### The effective hole mass of crystals that contain aluminium: a search for a wanted value

We now ask which of 10 crystals that contain aluminium has an effective hole mass of 0.32 mₑ, within 0.08 mₑ. The effective hole mass is calculated with PBE in Quantum ESPRESSO, one candidate at a time. All structures had first been relaxed with PBEsol, and the calculations were then done on those structures. The following table gives the band gap for each candidate, as obtained in earlier calculations.

```
candidate	band gap (eV)
Al3AsP2 (Cc)	1.50
Al5In2P7 (R3m)	1.16
YAlGaInO6 (R3)	2.89
Al2InAs3 (P3m1)	0.84
NaLiAl2Se4 (C222_1)	2.62
AlCuS2 (I-42d)	1.79
ScAl2InO6 (R3)	3.52
AlIn2SbP2 (Imm2)	0.34
Al2In2Sb3As (Pmm2)	0.36
Al2InN3 (Cm)	1.68
```

Earlier results for crystals that contain aluminium show that those with a larger band gap mostly have a larger effective hole mass. We use this to guide the choice of candidates.

The first candidate is Al2InAs3, and its effective hole mass comes out as 0.17 mₑ.

The result is below the target. We therefore choose a candidate with a larger band gap, namely Al5In2P7 at 1.16 eV, and obtain 0.36 mₑ.

This is close enough to the target, so we have found the crystal in question.